Calculations with VASP at the r2SCAN level are used to find the pressure at which LaScO3 (P3m1) has a minimum direct gap of 4.17 eV ± 0.02 eV. No runs are provided outside the set 0, 4, 8 and 16 GPa.

At 8 GPa, the first calculation yields 4.39 eV. This is too high. A single run does not show which direction lowers the value, so a second run is made at 0 GPa. It gives 4.17 eV. This value meets the target within the tolerance, and the search is finished after two runs.